The pressure required for GeSnTeSe (Pm) to have a density of 6.13 g/cm³, within a tolerance of 0.01 g/cm³, is found through a series of rev-vdW-DF2 calculations in VASP. Runs can be carried out at 0, 0.5, 1 and 1.5 GPa, and at no other setting.

The search begins at 0 GPa, where the result is 5.93 g/cm³. Physical reasoning fixes the next step. The present value is too low, and pressure raises the density, so the search continues with 0.5 GPa, giving 6.04 g/cm³. A linear estimate from the last two results places the target near 0.91 GPa. The closest setting available, 1 GPa, yields 6.13 g/cm³. This value lies within the tolerance of the target, so the search stops here.